For LiMg6MnO8 (P4/mmm), the biaxial strain in the (100) plane giving a strain normal to the plane of 0.749 % (within 0.100 %) is determined by a series of PBEsol runs in the unnamed code. Calculations are available for -2, -1, +1 and +2 % only.

A first run at +1 % gives -0.657 %. So far the value is too low. -1 % is tried next, since a crystal that is stretched in a plane usually gets thinner across it. It gives 0.714 %. This is within the tolerance, and the search is ended.